Task: find the strain along [010] under uniaxial stress at which the mean nearest-neighbour distance of Hf2WMoN4 (C2/m) reached 2.2023 Å, within 0.0005 Å. Calculations were run with PBEsol in VASP. We could run the calculations at -1.2, 0, +1.2 and +2.4 %, and at no other settings.

Run 1 was made at 0 % and gave 2.2006 Å. Since the value was too low and stretching a crystal usually moves its atoms apart, the setting was moved to +1.2 %. That run gave 2.2033 Å. No setting met the target of 2.2023 Å. The neighbouring settings 0 % and +1.2 % bracketed it, but neither result was within the tolerance. The closest was +1.2 %, with 2.2033 Å. A straight line between the two results reached the target at about +0.8 %.